## The density of Pd3Sn (Cu3Au type) as a function of the biaxial strain in the (001) plane

We look for the biaxial strain in the (001) plane that brings the density of Pd3Sn (Cu3Au type) to 12.05 g/cm³, with a tolerance of 0.02 g/cm³. The calculations use LDA as implemented in VASP 6.6.1. Runs are only possible at the following settings: -3, -2, -1 and 0 %.

We start at 0 %, which gives 11.85 g/cm³. So far the value is too low. Since stretching a crystal usually lowers its density, the next run moves to the side that this points to, with −1 %, and gives 11.94 g/cm³. A straight line through the last two runs reaches the target at about −2.2 %. The nearest available setting is −2 %, which gives 12.05 g/cm³. This meets the tolerance, and the search ends here, having taken three runs in total.

The following table brings together each of the runs described above, kept in their original order.

```
strain (%)  density (g/cm³)
0                     11.85
−1                    11.94
−2                    12.05
```